Finding the pressure at which Ge5TeSe4 (C2/m) attains a chosen volume per atom

The aim here is to find at which pressure the volume per atom of Ge5TeSe4 (C2/m) comes to 22.040 Å³, within 0.030 Å³. I answer this with PBEsol calculations in GPAW. Calculations can be carried out only at the following settings: 0, 0.5, 1, 1.5 and 2 GPa.

The initial calculation at 0 GPa resulted in 22.232 Å³. It is known that pressure lowers the volume per atom. As my value so far was too high, I moved to 1 GPa, where the calculation gave 21.895 Å³. A straight line through the last two runs reaches the target at about 0.57 GPa. The nearest available setting is 0.5 GPa, which gave 22.052 Å³. This is close enough to 22.040 Å³ to fall within the tolerance, so no further runs were needed.